Which of 11 crystals with the zinc-blende structure has a maximum zone-centre phonon frequency without LO shift of 158 cm⁻¹, within 8 cm⁻¹, is examined here with r2SCAN in GPAW 26.7.0, the maximum zone-centre phonon frequency without LO shift being calculated for one candidate at a time.

For each candidate, the bulk modulus obtained in earlier calculations is given in the table below.

```
candidate  bulk modulus (GPa)
HgTe                     40.3
AlAs                     76.5
CdSe                     52.4
HgS                      57.7
GeSn                     55.4
ZnS                      79.6
BAs                     143.1
GaP                      90.4
CdS                      61.4
SiSn                     63.6
AlSb                     56.0
```

The choice of candidates was guided by earlier results for crystals with the zinc-blende structure, according to which those with a higher bulk modulus mostly show a higher maximum zone-centre phonon frequency without LO shift. For SiSn, the first crystal calculated, the maximum zone-centre phonon frequency without LO shift comes out as 349 cm⁻¹. To lower the result, a crystal with a lower bulk modulus is selected: HgTe (40.3 GPa). Its calculation yields 101 cm⁻¹. The last two results, joined by a straight line, indicate a bulk modulus of approximately 45.7 GPa. The candidate closest to this, CdSe (52.4 GPa), gives 164 cm⁻¹. This crystal is therefore the one that was sought, and the search was concluded after three runs.